Goal: a density of states near the Fermi level of 0.21 states/eV per atom for PtSnTe2S2 (P2/m), within 0.01 states/eV per atom, set by biaxial strain in the (001) plane. All runs are SCAN calculations in VASP 6.6.1. Crystal structures were relaxed beforehand with rev-vdW-DF2. Runs are possible only at -2.4, -1.2, 0, +1.2 and +2.4 %.

A first calculation at -1.2 % yields 0.18 states/eV per atom. The result falls short of the target. A second run at 0 %, to find the direction, gives 0.16 states/eV per atom. A linear estimate from the last two runs puts the target at about -3.0 %. The run at -2.4 %, the closest setting, gives 0.21 states/eV per atom. This is close enough to 0.21 states/eV per atom. The search is complete.